Matching a target formation energy within crystals of space group P6_3

Question: which of 8 crystals of space group P6_3 reaches a formation energy of −2.5033 eV/atom, within 0.0200 eV/atom? I answer it one calculation at a time, with SevenNet-l3i5 in SevenNet. Each candidate's volume per atom, taken from earlier calculations, is shown below.

```json
[
  {"candidate": "KAlSiO4", "volume per atom (Å³)": 14.99},
  {"candidate": "KGaSiO4", "volume per atom (Å³)": 15.43},
  {"candidate": "CsAlSiO4", "volume per atom (Å³)": 16.60},
  {"candidate": "NaAlSiO4", "volume per atom (Å³)": 14.42},
  {"candidate": "AlI3O9", "volume per atom (Å³)": 14.81},
  {"candidate": "KScSiO4", "volume per atom (Å³)": 17.52},
  {"candidate": "RbAlSiO4", "volume per atom (Å³)": 15.67},
  {"candidate": "AlTlSiO4", "volume per atom (Å³)": 15.65}
]
```

I rely on a trend seen in earlier results for crystals of space group P6_3: a larger volume per atom usually means a lower formation energy.

The first calculation, for CsAlSiO4, gives −2.7772 eV/atom. Too low a result was obtained, and the next candidate, AlTlSiO4, was picked for its smaller volume per atom of 15.65 Å³. Its result is −2.5051 eV/atom. That matches −2.5033 eV/atom, so the search ends here.